At which pressure does LuAuGe (P6_3mc) have a density of 13.507 g/cm³, within 0.070 g/cm³? To be answered by MACE-MPA-0 calculations in MACE. Runs are available only at 0, 4, 8 and 12 GPa.

First run at 0 GPa gives 12.156 g/cm³. 4 GPa was chosen next because pressure raises the density and the value so far is too low. It gives 12.715 g/cm³.

Estimate by straight line: 9.7 GPa. Next run at 8 GPa: 13.178 g/cm³. A line through the last two results gives about 10.8 GPa. Nearest setting is 12 GPa, result 13.541 g/cm³. That meets the tolerance. No further runs needed.